A target elastic constant C12 among crystals that contain carbon

Among 9 crystals that contain carbon, the task is to identify a crystal whose elastic constant C12 equals 46 GPa within 2 GPa. Each candidate in turn is calculated with PBE in the unnamed code.

The formation energy of each candidate, known from earlier calculations, is listed in the table below.

```
candidate         formation energy (eV/atom)
TiSi5C6 (P3m1)                       −0.2122
GePb4C3 (P-43m)                       1.2741
TiZnCO (R3m)                         −0.7899
ZrSiC2 (P6_3mc)                      −0.0351
SiC (P6_3mc)                         −0.2718
Si4SnC5 (R3m)                         0.0527
CaNi3C (Pm-3m)                       −0.0477
LiMgC12 (P6/mmm)                      0.0123
HfNbC2 (P4/mmm)                      −0.7987
```

The choice was guided by a trend seen in earlier results for crystals that contain carbon, namely that a higher formation energy mostly comes with a lower elastic constant C12.

The first candidate is LiMgC12, and its elastic constant C12 comes out as 142 GPa. This is too high, so a crystal with a higher formation energy is tried next: GePb4C3, whose formation energy is 1.2741 eV/atom. It gives 46 GPa. This crystal is therefore the one that was sought, found after two runs.